## A screen of crystals that contain lithium for a given formation energy

The task is to find a crystal with a formation energy of -0.89 eV/atom, within 0.09 eV/atom. There are 13 crystals that contain lithium to choose from. We calculate them one by one with r2SCAN in VASP. We already have the mean nearest-neighbour distance for all candidates from earlier calculations. They are listed below.

| candidate | structure | mean nearest-neighbour distance (Å) |
|---|---|---|
| NaLi3H4 | Pmmm | 2.049 |
| NaLiH2S2 | Pm | 1.769 |
| LiPSe2 | Cc | 2.380 |
| LiZn3Ag4 | Im-3m | 2.713 |
| LiF | CsCl type | 2.169 |
| Ba2LiReO6 | Fm-3m | 2.116 |
| LiBiS2 | P4/mmm | 2.712 |
| LiY2Si2 | P4/mbm | 2.702 |
| Li4GeCO6 | C2 | 1.641 |
| LiBiTeO6 | Imma | 2.006 |
| LiIn2F6 | P321 | 2.011 |
| LiLaCdSb2 | Pmmm | 3.030 |
| Li2Ga2TeS3 | C2 | 2.370 |

The mean nearest-neighbour distance helps us here. In earlier results for crystals that contain lithium, crystals with a larger mean nearest-neighbour distance mostly also had a higher formation energy. The first candidate is NaLi3H4. Its formation energy comes out as -0.40 eV/atom. Too high. We need a smaller mean nearest-neighbour distance, so we take NaLiH2S2 (1.769 Å). It gives -0.84 eV/atom. With this crystal the search is complete.